The task was to find, among 11 films with (010) faces that contain oxygen, one whose electron affinity was 2.94 eV within 0.10 eV. Candidates were calculated one at a time with PBEsol in SIESTA. The band gap of each candidate was known from earlier calculations:

```
candidate       crystal structure                    film  band gap (eV)
Sn3PbO8(010)                 Cmmm                  10.3 Å            0.3
HfSnO4(010)                  Cmmm                   6.8 Å            2.6
KIO3(010)                  P2_1/m                   9.6 Å            2.8
AlAsN2O(010)                   Cc                   5.8 Å            1.7
PbSO3(010)                 P2_1/m                  10.6 Å            3.0
BaHfAg2O4(010)               C2/m                   5.1 Å            0.9
ZrHfSO3(010)                    –  10 Å, S at the surface            2.3
PtGeO3(010)                    Cc                  17.6 Å            0.4
YTaO4(010)                   P2/c                   5.4 Å            4.6
SiSnSeO3(010)                   –  9 Å, Se at the surface            0.7
SiSe2O6(010)               P2_1/c                   6.5 Å            2.3
```

For films with (010) faces that contain oxygen, a larger band gap had mostly come with a smaller electron affinity in earlier results, so the search followed that trend.

The search began with Sn3PbO8(010), at 6.94 eV.

This was too high, so the next candidate had a larger band gap: YTaO4(010), at 4.6 eV. It gave 2.97 eV.

YTaO4(010) met the target with 2.97 eV, after two runs.